# Picking out one of the point defects in crystals that contain copper by its change in volume per atom

The question is which of 11 point defects in crystals that contain copper has a change in volume per atom of 2.63 %, within 0.20 %. The change in volume per atom is calculated for one candidate at a time with PET-MAD-S 1.6+D3(BJ) in UPET. From earlier calculations, the distance to the site's neighbours of each candidate is already known:

| candidate | crystal structure | defect | mean distance to neighbours (Å) |
|---|---|---|---|
| CuAuO | Cmme | Zn-doped, cell of 24 atoms | 1.870 |
| InCuTe2 | I-42d | Cd-doped, cell of 32 atoms | 2.804 |
| LiCu3I4 | P-43m | Br-doped, cell of 32 atoms | 2.490 |
| CdCu2SnSe4 | I-42m | P-doped, cell of 32 atoms | 2.345 |
| Cu3PSe4 | I-42m | Ge-doped, cell of 32 atoms | 2.373 |
| CdCu2GeS4 | Pmn2_1 | Ag-doped, cell of 32 atoms | 2.519 |
| GaCuSe2 | I-42d | Cd-doped, cell of 40 atoms | 2.612 |
| CuBiSCl2 | Cmcm | 25% Zn | 2.337 |
| ZnCu2GeSe2S2 | Pmn2_1 | 12.5% I | 2.700 |
| GaCuTe2 | I-42d | Pb-doped, cell of 32 atoms | 2.951 |
| GaInCu2Se4 | I-4 | Cd-doped, cell of 32 atoms | 2.601 |

For point defects in crystals that contain copper, earlier results show that the change in volume per atom is mostly larger where the distance to the site's neighbours is larger, so the search follows that trend. Cd-doped GaInCu2Se4 was calculated first and gives a change in volume per atom of 1.25 %. The value falls short, so the next choice is Cd-doped InCuTe2, whose distance to the site's neighbours of 2.804 Å is larger. Its result is 2.27 %. The last two results, joined by a straight line, suggest a distance to the site's neighbours of about 2.876 Å. That makes Pb-doped GaCuTe2 the next choice, with 2.951 Å, and it returns 2.60 %. This crystal fits the requirement, so no further candidates need to be checked.